Selecting a crystal with a target elastic constant C44 from crystals that contain gallium

We searched 11 crystals that contain gallium for a crystal whose elastic constant C44 equals 13.54 GPa to within 3.00 GPa, calculating one candidate at a time with MACE-MPA-0+D3(BJ) in MACE. For each candidate, the formation energy was already available from earlier calculations and is listed here.

```
candidate              structure  formation energy (eV/atom)
GaInTe2                      R3m                      -0.306
La2AlGaO6                    R-3                      -3.262
Al2GaInSe6                 P-6m2                      -0.426
AlGaPN                      P3m1                      -0.494
GaBiO3          cubic perovskite                      -1.607
Sc2AlGaO6                    R-3                      -3.125
ScAl2Ga2In3O12                R3                      -2.441
LuGa3O6                       R3                      -2.501
LaGaIn2O6                     R3                      -2.306
YGaCO                     P6_3mc                      -1.444
Al3Ga2As3P2                  R3m                      -0.428
```

The choice was guided by earlier results for crystals that contain gallium, in which a higher formation energy mostly went with a lower elastic constant C44. The initial candidate, Sc2AlGaO6, gave an elastic constant C44 of 72.54 GPa. The result was too high, so a crystal with a higher formation energy was chosen next: AlGaPN, with a formation energy of -0.494 eV/atom. It gave 36.28 GPa. As the last result was too high, the search moved to a higher formation energy and took GaInTe2 (-0.306 eV/atom), giving 13.95 GPa. This crystal met the requirement, and the search ended after three runs.